The aim of this search is to find the strain along [001] under uniaxial stress at which the density of PbTe (rock salt) reaches 7.55 g/cm³, within 0.01 g/cm³. Each run is a revPBE calculation in GPAW. Only the settings -2, -1, 0, +1 and +2 % can be computed.

The first run, at 0 %, gives 7.68 g/cm³. The next setting follows from the fact that stretching a crystal usually lowers its density. Since the value so far is too high, the run is made at +1 %, and the result is 7.61 g/cm³. A linear estimate from the last two results places the target near +1.9 %. The next run is therefore at +2 %, the closest setting available, and it gives 7.55 g/cm³. With this result inside the tolerance, the workflow stops, having used three runs in total.

The table below lists every run described above, in the order in which it was made.

```
strain (%),density (g/cm³)
0,7.68
1,7.61
2,7.55
```